**The biaxial strain in the (001) plane at which YBiSbBrO4 (I4/mmm) reaches a target mean nearest-neighbour distance**

Which biaxial strain in the (001) plane gives YBiSbBrO4 (I4/mmm) a mean nearest-neighbour distance of 2.339 Å, within 0.001 Å? We address this with PBEsol calculations in SIESTA. Calculations are available only at -0.75, 0, +0.75 and +1.5 %.

We start at +0.75 %. This gives 2.355 Å. The current result is too high. It is known that stretching a crystal usually moves its atoms apart. This points to -0.75 %, which yields 2.339 Å. This agrees with the target within the tolerance, and the search ends.